# Which share of Sc replaced by Li gives the wanted entropy at 298 K for ScPd (CsCl type)

The entropy at 298 K of ScPd (CsCl type) should come to 40 J/(K·mol of atoms), within 1 J/(K·mol of atoms). I searched for the share of Sc replaced by Li that does this, using PBEsol in VASP 6.6.1. We can only run it at 0, 25, 50, 75 and 100 %.

At 25 %, the result was 37 J/(K·mol of atoms). That was below the target, and one run can't show the direction. A second run at 75 % gave 30 J/(K·mol of atoms). From the last two runs, a linear estimate gives roughly 4 %. So I ran 0 %, the nearest setting. That gave 40 J/(K·mol of atoms). This lies within the tolerance of the target. The search took three runs.